## Finding the biaxial strain in the (001) plane that gives Al4AsP3 (Amm2) a chosen band gap

At which biaxial strain in the (001) plane does the band gap of Al4AsP3 (Amm2) come to 1.43 eV, within 0.03 eV? Calculations with r2SCAN in GPAW give the answer. All crystal structures were first relaxed with LDA, and the calculations were then done on those structures. Results can be looked up for the settings -3.6, -2.4, -1.2 and 0 %, but not for any intermediate setting.

We start at 0 %, which gives 1.64 eV. With the first run at the edge of the range and its value too high, there is just one direction left. We continue with -1.2 % and obtain 1.51 eV. A linear estimate from the last two runs puts the target near -1.9 %. We use the closest available setting, -2.4 %, and get 1.38 eV. No setting reaches the target. The neighbouring settings -2.4 % and -1.2 % give results on either side of 1.43 eV, but neither is within the tolerance. The closer one is -2.4 %, with 1.38 eV. A straight line between the two results reaches 1.43 eV at about -1.9 %.